The question is which of 10 point defects in crystals that contain selenium has a change in volume per atom of 1.57 %, within 0.09 %. I calculated the change in volume per atom one candidate at a time with r2SCAN+D3(BJ) in VASP.

Earlier calculations give the distance to the site's neighbours of each candidate, listed in the table below.

```
candidate   crystal structure                      defect  mean distance to neighbours (Å)
W4Se5S3                  P3m1                    11.1% As                           2.5204
GeSeS                   P-3m1  Hf-doped, cell of 24 atoms                           2.5295
NbW3Se6S2                P3m1  Te-doped, cell of 36 atoms                           2.7049
Sb2TeSe2                  R3m                    14.3% Bi                           2.9920
TaSn2Se4S2               P3m1  Cl-doped, cell of 36 atoms                           2.8037
NbMo3Se8                P-6m2   P-doped, cell of 36 atoms                           2.3983
W4Te2SeS5                  Cm                    12.5% Ta                           2.4745
Nb2W2SeS7                P3m1                    4.76% Sb                           2.9234
TiSe5                    Cmcm                       5% Te                           2.7103
TiMoTe2Se2               P3m1   P-doped, cell of 24 atoms                           2.3914
```

I chose the next candidate using a trend from earlier results: for point defects in crystals that contain selenium, a larger distance to the site's neighbours mostly means a larger change in volume per atom.

I started with TiSe5 with 5% Te, which gives 1.38 %. That is too low. The next candidate has a larger distance to the site's neighbours. It is Cl-doped TaSn2Se4S2, at 2.8037 Å, and it gives 1.25 %. That result for Cl-doped TaSn2Se4S2 goes against the trend, so the distance to the site's neighbours alone doesn't decide it. I continued from this point. To bring the value up, Nb2W2SeS7 with 4.76% Sb is chosen for its larger distance to the site's neighbours (2.9234 Å). Result: 1.53 %. That matches 1.57 %, so this is the crystal I was after, found in three runs.